## Finding the biaxial strain in its plane that gives Ge2Sn2Se3S (single layer) the wanted band gap

At which biaxial strain in its plane does the band gap of Ge2Sn2Se3S (single layer) reach 1.39 eV, within 0.01 eV? To answer this, we ran HSEsol calculations in VASP. The structures used here come from an earlier relaxation with rev-vdW-DF2. Runs exist for -0.5, 0, +0.5 and +1 % and for no other settings.

At 0 %, the first result is 1.32 eV.

The target is higher than that, but one point isn't enough to know which way to go. A run at +1 % gives 1.45 eV.

The last two points, joined by a straight line, hit the target at about +0.54 %. At +0.5 %, the nearest setting on offer, the result is 1.39 eV.

That result is within the tolerance, which ends the search.